We look among 9 crystals that contain aluminium for one with a maximum zone-centre phonon frequency without LO shift of 322 cm⁻¹, within 10 cm⁻¹. The candidates are calculated one after the other with LDA, using SIESTA 5.4.2.

The candidates, with their known mean atomic mass, are listed in the following table.

| candidate | structure | mean atomic mass (u) |
|---|---|---|
| AlBAsN | R3m | 31.7 |
| AlGaPN | P3m1 | 35.4 |
| AlCo | CsCl type | 43.0 |
| GaAlSb2 | R-3m | 85.1 |
| AlGaSbP | Pmm2 | 62.4 |
| TiAl3 | I4/mmm | 32.2 |
| AlGaPN | Pmm2 | 35.4 |
| NaAlSi | P4/nmm | 26.0 |
| TiAlRh2 | P4/mmm | 70.2 |

The choice is guided by earlier results for crystals that contain aluminium, in which those with a higher mean atomic mass mostly have a lower maximum zone-centre phonon frequency without LO shift.

The first candidate is GaAlSb2, whose maximum zone-centre phonon frequency without LO shift comes out as 208 cm⁻¹. Since the value falls short of the target, the next candidate should have a lower mean atomic mass. This is TiAlRh2, at 70.2 u, which yields 329 cm⁻¹. The result fits the target, so this is the crystal in question. In all, two runs were made.